Among 11 crystals with the rock-salt structure, we looked for a band gap of 3.3 eV to within 0.2 eV, calculating one candidate at a time with PBE0@PBE in GPAW 26.7.0. The crystal structures had been relaxed with PBEsol before these calculations. For each candidate, the mean atomic mass was known beforehand:

```
candidate	mean atomic mass (u)
NaI	74.9
NaCl	29.2
NaBr	51.4
KI	83.0
BaSe	108.2
KH	20.1
BaTe	132.5
MgTe	76.0
RbBr	82.7
LiF	13.0
LiCl	21.2
```

We used a trend from earlier results for crystals with the rock-salt structure: those with a higher mean atomic mass mostly have a smaller band gap.

A first calculation for NaBr gave 6.1 eV.

Too high. The next candidate, RbBr, had a higher mean atomic mass of 82.7 u and came out at 6.3 eV.

The result for RbBr moved away from the target, against the rule of thumb, so the mean atomic mass was not all that counted. The search went on. Since the result was too high, we chose BaTe, with a higher mean atomic mass (132.5 u). Its result was 2.9 eV.

The value was below the target. We moved to a lower mean atomic mass and took BaSe (108.2 u), which gave 3.4 eV.

This crystal met 3.3 eV, which ended the search after four runs.